### The biaxial strain in the (001) plane at which In2AsP (P-4m2) reaches a set band gap

The band gap of In2AsP (P-4m2) depends on the biaxial strain in the (001) plane. The aim is a value of 0.156 eV, within 0.006 eV. The runs use PBEsol in SIESTA 5.4.2. Calculations are available only at -2.4, -1.2, 0 and +2.4 %.

At -2.4 %, the first run gives 0.184 eV. A value that is too high came from the first run. That run used a setting at the end of the range. The remaining candidates all lie on one side. 0 % comes next. The result is 0.158 eV. The tolerance is met. The search took two runs in total.